The task is to find, among 8 crystals that contain palladium, one with a bulk modulus of 141 GPa, to within 2 GPa. Each candidate needs its own PW91 calculation in SIESTA. The table below lists the volume per atom of each candidate, taken from earlier calculations.

| candidate | structure | volume per atom (Å³) |
|---|---|---|
| LuZnAlPd | F-43m | 17.378 |
| PdSi | P2_13 | 14.749 |
| Cu3Pd | Cu3Au type | 12.750 |
| CuPd | CsCl type | 13.704 |
| PdSi | CsCl type | 14.657 |
| PdSi | NiAs type | 16.074 |
| PdIr | P4/mmm | 14.743 |
| Y4AlPd4Bi | P4/m | 22.325 |

The choice follows a trend from earlier results for crystals that contain palladium. Where the volume per atom is larger, the bulk modulus is mostly lower. First you compute PdIr and get 256 GPa. To bring the value down, you take Y4AlPd4Bi, with a larger volume per atom (22.325 Å³), and obtain 85 GPa. The value is too low. Next is LuZnAlPd, whose volume per atom of 17.378 Å³ is smaller, and the result is 108 GPa. Since the value falls short of the target, PdSi (NiAs type) comes next, with a smaller volume per atom of 16.074 Å³. It gives 140 GPa. The value is close enough to 141 GPa, so this crystal is the answer.